**Finding a crystal with a chosen Young's modulus among crystals that contain silver**

This section searches 12 crystals that contain silver for a Young's modulus of 134.30 GPa within 4.00 GPa. Each candidate is calculated in turn with WC in SIESTA 5.4.2.

For each candidate, the formation energy is already known from earlier calculations:

| candidate | structure | formation energy (eV/atom) |
|---|---|---|
| CuAg3I4 | P-43m | -0.3380 |
| InTlAg2S4 | I-4 | -0.3357 |
| InCu2Ag | P4/mmm | 0.0541 |
| LiAgSnSb2 | P-4m2 | -0.1008 |
| InAgS2 | I-42d | -0.4805 |
| ZnAg3 | Cu3Au type | -0.0414 |
| Cu5Ag3 | I4/mmm | 0.1284 |
| AlGaAg2Te4 | I-4 | -0.2003 |
| CuAg3 | Cu3Au type | 0.0803 |
| Al2NiAg | R-3m | -0.2439 |
| Ag3Sn | Cu3Au type | -0.0187 |
| Li2AgF3 | P6_3/mcm | -2.3077 |

For crystals that contain silver, earlier results link a higher formation energy to a mostly higher Young's modulus, and the search relies on this link. Our first calculation, for Al2NiAg, gives a Young's modulus of 128.98 GPa. The result is too low. A higher formation energy points to AlGaAg2Te4, with -0.2003 eV/atom, and the calculation gives 42.29 GPa. Contrary to the rule of thumb, AlGaAg2Te4 takes the result further from the target, which shows that the formation energy is not all that counts. Since the result is too low, the next candidate has a higher formation energy. We choose Cu5Ag3 (0.1284 eV/atom) and obtain 134.41 GPa. The result matches the target within the tolerance, which identifies this crystal as the one sought.